Picking a candidate from crystals of two elements with a given transverse speed of sound

To find which of 9 crystals of two elements has a transverse speed of sound of 2.23 km/s within 0.05 km/s, I calculated the transverse speed of sound for one candidate at a time with BLYP+D3(BJ) in SIESTA. Here are the candidates with their mean atomic mass, which is known beforehand.

| candidate | structure | mean atomic mass (u) |
|---|---|---|
| Mg3As2 | P-3m1 | 45 |
| Ba2Si | antifluorite | 101 |
| HgTe | P3_221 | 164 |
| ZnTe | P6_222 | 96 |
| Mg3Sb2 | P-3m1 | 63 |
| Mg3Bi2 | P-3m1 | 98 |
| Sr2Si | antifluorite | 68 |
| MgTe | rock salt | 76 |
| Mg2Si | antifluorite | 26 |

Earlier results for crystals of two elements show that those with a higher mean atomic mass mostly have a lower transverse speed of sound. That is a useful guide when choosing the next candidate. Starting with HgTe, the result is 1.61 km/s. That is too low, so the next candidate should have a lower mean atomic mass: Ba2Si, with 101 u. It gives 1.52 km/s. The result for Ba2Si moved away from the target. The mean atomic mass is a guide here, not the whole story. We are below the target, so I chose MgTe, which has a lower mean atomic mass (76 u). The calculation gives 2.87 km/s. The linear estimate through the last two runs is a mean atomic mass near 88 u. The best match left is ZnTe, with 96 u, giving 2.26 km/s. So this crystal is the one, found after four runs.